## Al3Co2CuW2 (Pmmm): matching a target mean nearest-neighbour distance by adjusting the pressure

Our aim is a mean nearest-neighbour distance of 2.5284 Å for Al3Co2CuW2 (Pmmm), within 0.0020 Å. The setting to vary is the pressure, and each run is a PBE calculation in VASP. Runs can be done at 0, 4, 8 and 12 GPa, but not at any setting in between or beyond.

At 0 GPa, the first result is 2.5730 Å. The value we have is too high, and we know that pressure usually brings the atoms closer together. That points us to 4 GPa. This run gives 2.5566 Å. A linear estimate from the last two runs points to about 10.9 GPa. We use 12 GPa, the nearest setting we can run, and obtain 2.5276 Å. This result is close enough, so no further runs are needed.